For Ta2O5 (Pmmn), the biaxial strain in the (001) plane that gives a density of 7.448 g/cm³, within 0.010 g/cm³, is sought with PBE calculations in VASP. Only the settings -1, -0.5, 0, +0.5 and +1 % are available for runs.

A first calculation at 0 % yields 7.398 g/cm³. So far the result is too low, and stretching a crystal usually lowers its density. The search therefore moves to −0.5 %: 7.451 g/cm³. That is close enough to 7.448 g/cm³, within tolerance, so no further run is made. By interpolation, about −0.472 % would give exactly 7.448 g/cm³.